**Tuning the volume per atom of ReWO6 (Pmma) through the strain along [100] under uniaxial stress**

This section asks which strain along [100] under uniaxial stress gives ReWO6 (Pmma) a volume per atom of 13.538 Å³, within 0.008 Å³. Each run is a PET-OMAD-S calculation in UPET. The choice is restricted to the settings 0, +1, +2 and +3 %, since runs are possible at these values only.

At +2 %, the starting point, the result is 13.564 Å³. So far the value is too high. Since stretching a crystal usually gives it more volume, the next run moves to the side that this points to, with 0 %, and gives 13.482 Å³. A linear estimate through the two most recent results points to about +1.4 %. At +1 %, the nearest setting available, we get 13.524 Å³. This search finds no suitable setting. The closest result is 13.524 Å³, from +1 %, and it belongs to the neighbouring pair +1 % and +2 %, whose results lie on either side of the target of 13.538 Å³ without either being within the tolerance. A straight line between them reaches the target at roughly +1.4 %.